The question was which of 9 crystals that contain niobium had a shear modulus of 101.39 GPa, within 5.00 GPa. It was answered by PET-MAD-S 1.6 calculations in UPET 0.3.1, one candidate after another. Values of the mean nearest-neighbour distance were available from earlier calculations for all candidates. They are collected in the table below.

| candidate | structure | mean nearest-neighbour distance (Å) |
|---|---|---|
| HfNb2VN4 | P-6m2 | 2.1730 |
| NbWSi4 | P2_1/m | 2.6199 |
| NbMo | Imma | 2.7598 |
| TaNb6 | I4/mmm | 2.8696 |
| Ta4NbMoC6 | Cm | 2.1958 |
| HfNbW2Mo2 | Imm2 | 2.7889 |
| NbW2MoSi6Ge2 | Pm | 2.6148 |
| ZrHfNb2N4 | P-6m2 | 2.2307 |
| NbMoSiC | R3m | 2.2716 |

In earlier results for crystals that contain niobium, those with a larger mean nearest-neighbour distance mostly had a lower shear modulus, and this trend guided the search.

The search began with NbWSi4, whose shear modulus came out as 158.83 GPa. Since the value was too high, TaNb6 was calculated next, as its mean nearest-neighbour distance of 2.8696 Å was larger. The result was 12.04 GPa. The straight line through the two latest results met the target at a mean nearest-neighbour distance of about 2.7176 Å, and NbMo, at 2.7598 Å, was the nearest candidate left. It gave 59.41 GPa. The search closed without a result. From the values obtained and the rule that guided the choice of candidates, the mean nearest-neighbour distance sought lay between 2.6199 Å and 2.7598 Å. Of the candidates still untried, none fell between these limits. Among the crystals computed, NbMo was closest, at 59.41 GPa.